Goal: among 15 crystals that contain oxygen, one with a band gap of 1.2 eV, within 0.2 eV. The band gap is calculated per candidate with rSCAN in GPAW. The crystal structures were relaxed with PBE before these calculations. The following table gives the known mean atomic mass for each candidate.

| candidate | mean atomic mass (u) |
|---|---|
| MgZn4SnO6 (Cm) | 42 |
| SiO2 (I4_1/amd) | 20 |
| ScIn3O6 (R3) | 49 |
| Si3GeO8 (C2) | 24 |
| GaIn3O6 (R3) | 51 |
| MgO (wurtzite) | 20 |
| Li2TaNbO6 (R3) | 38 |
| Mg2In2O5 (P6_3/mmc) | 40 |
| Si2GeSnO8 (P1) | 31 |
| GeO2 (fluorite) | 35 |
| KScHf2O6 (Pmm2) | 54 |
| GeSnO4 (Cmmm) | 43 |
| SiGeSn2O8 (I-4) | 39 |
| SnO2 (fluorite) | 50 |
| AlGa3O6 (R3) | 33 |

The search is guided by earlier results for crystals that contain oxygen: where the mean atomic mass is higher, the band gap is mostly smaller. For Mg2In2O5, the first candidate, the calculation gives 1.9 eV. We need a lower value and therefore a higher mean atomic mass. The next candidate, GeSnO4 (43 u), yields 1.2 eV. The calculation for GeSnO4 gives 1.2 eV, which meets the target. In total the search needed two runs.